Matching a required band gap within a set of crystals of space group I-4m2 that contain phosphorus

Among 8 crystals of space group I-4m2 that contain phosphorus, one is sought whose band gap equals 0.59 eV within 0.06 eV. The candidates are calculated one after the other with PBE in Quantum ESPRESSO 7.5.

Earlier calculations provide the volume per atom for every candidate, as shown below.

<table>
<tr><th>candidate</th><th>volume per atom (Å³)</th></tr>
<tr><td>GaSb2As2P</td><td>28.476</td></tr>
<tr><td>GaIn2As2P</td><td>26.547</td></tr>
<tr><td>GaIn2P3</td><td>24.434</td></tr>
<tr><td>In2BSb2P</td><td>26.526</td></tr>
<tr><td>Al3Ga2P5</td><td>20.881</td></tr>
<tr><td>Al5AsP4</td><td>21.370</td></tr>
<tr><td>Ga3AsP2</td><td>21.745</td></tr>
<tr><td>In5As4P</td><td>28.972</td></tr>
</table>

The choice is guided by earlier results for crystals of space group I-4m2 that contain phosphorus: where the volume per atom is larger, the band gap mostly takes a smaller value.

For Al5AsP4, the first candidate, the calculation gives 1.53 eV. To lower the result, the search moves to a larger volume per atom: In2BSb2P, with 26.526 Å³, gives 0.00 eV. The last two results, joined by a straight line, point to a volume per atom of about 24.538 Å³. The nearest candidate left is GaIn2P3 (24.434 Å³), which gives 0.61 eV. The result matches the target of 0.59 eV within the tolerance, so this crystal is the one looked for, found after three runs.